Task: among 9 crystals that contain caesium, find one whose band gap is 5.112 eV, within 0.100 eV. Candidates are computed one after another. We use G0W0@PBE in ABINIT 10.8.3. A separate relaxation with LDA gave the crystal structures. The table below lists the known mean atomic mass of each candidate.

| candidate | structure | mean atomic mass (u) |
|---|---|---|
| CsPbI3 | cubic perovskite | 144.16 |
| CsPbBr2Cl | P4/mmm | 107.07 |
| CsPbI2Br | Pmmm | 134.76 |
| CsPbBr3 | cubic perovskite | 115.96 |
| Cs2Te | antifluorite | 131.14 |
| CsCaH3 | cubic perovskite | 35.20 |
| CsPbI2Br | P4/mmm | 134.76 |
| Cs2Te | P6_3/mmc | 131.14 |
| CsKHI | P4mm | 74.98 |

For crystals that contain caesium, mean atomic masses and band gaps mostly move in opposite directions in earlier results. So a higher mean atomic mass points to a smaller band gap. The choice follows this rule.

1. The first candidate is CsPbI2Br (P4/mmm). Its band gap comes out as 1.778 eV.
2. This is too low. So a crystal with a lower mean atomic mass comes next. That is CsCaH3, with a mean atomic mass of 35.20 u. It gives 5.341 eV.
3. Too high. The next candidate needs a higher mean atomic mass. We take CsKHI, at 74.98 u. The result is 5.078 eV.

This crystal is the one we were looking for. The search ends.